Matching a target ionisation energy within films with (100) faces

I look for an ionisation energy of 5.1 eV, within 0.1 eV, among 9 films with (100) faces. Each candidate is calculated separately with vdW-DF-cx in SIESTA 5.4.2. All structures had been relaxed with PBE first. I start from the band gaps calculated earlier for each candidate.

| candidate | crystal structure | film | band gap (eV) |
|---|---|---|---|
| ZrTiO4(100) | P-42_1m | 4.8 Å | 3.5 |
| KMgSb(100) | P4/nmm | 9.7 Å | 1.1 |
| SiGe(100) | Pmma | 4.0 Å, H-capped | 2.2 |
| In3AsP2(100) | I-4m2 | 4.3 Å | 1.7 |
| Pb5Te4Se(100) | C2/m | 6.6 Å | 0.6 |
| In3SbAsP(100) | Imm2 | 8.9 Å | 0.6 |
| Al4InSb5(100) | Imm2 | 8.9 Å | 0.9 |
| Mg4ZnS5(100) | C2/m | 10.6 Å | 1.3 |
| In4SeS5(100) | C2 | 9.7 Å | 0.8 |

Among films with (100) faces, a larger band gap has mostly gone with a higher ionisation energy in earlier results. This guides my choice.

First candidate: ZrTiO4(100). Result: 7.5 eV. That is above the target. Next is In3AsP2(100), with a smaller band gap of 1.7 eV. Result: 5.2 eV. This crystal meets the target. Done after two runs.